### The share of Zr replaced by Na required for a prescribed lattice parameter a in Zr2InCo2 (P4/mbm)

At which share of Zr replaced by Na does Zr2InCo2 (P4/mbm) attain a lattice parameter a of 7.14 Å within 0.01 Å? I address this question with PET-OMat-S in UPET. Only the settings 0, 8.33, 12.5 and 25 % could be computed, so the answer has to be chosen from among them.

At 8.33 %, the first calculation yields 7.17 Å. The value lies above the target. With only one point I cannot tell the direction, so I try 12.5 % next and obtain 7.14 Å. The result agrees with 7.14 Å within the tolerance, which concluded the search. In total I made two runs.